The goal: among 13 crystals of three elements, find an elastic constant C11 of 62 GPa. Within 10 GPa is fine. The elastic constant C11 comes from MACE-MPA-0, run in MACE, candidate by candidate. Here is what earlier calculations give for the mean nearest-neighbour distance of each candidate.

| candidate | structure | mean nearest-neighbour distance (Å) |
|---|---|---|
| Mg2Sc6N | Fm-3m | 2.4570 |
| CdPbSe2 | R-3m | 2.9439 |
| CaZn2O3 | I-4m2 | 2.0656 |
| LaCu3S3 | R-3 | 2.4298 |
| Ca2Zn5Ni5 | P-3m1 | 2.5637 |
| Ti3Mo2N5 | I4/mmm | 2.1153 |
| SrPbO3 | cubic perovskite | 2.3209 |
| Cr3ReSi4 | R3 | 2.3744 |
| Si4SnC5 | I-4 | 1.9281 |
| MgCdAg2 | Heusler | 2.9054 |
| FeCoNi2 | I-4m2 | 2.5129 |
| K2BrCl | P4/mmm | 3.3860 |
| GaInS3 | P6_3/mmc | 2.4705 |

For crystals of three elements, a larger mean nearest-neighbour distance mostly goes with a lower elastic constant C11. That is what earlier results show. So it guides our choice.

Start with Ca2Zn5Ni5. It comes out at 134 GPa.

Above target. Next is MgCdAg2, whose mean nearest-neighbour distance is larger, at 2.9054 Å. We get 68 GPa.

That does it. The value for MgCdAg2 is 68 GPa, within range of 62 GPa.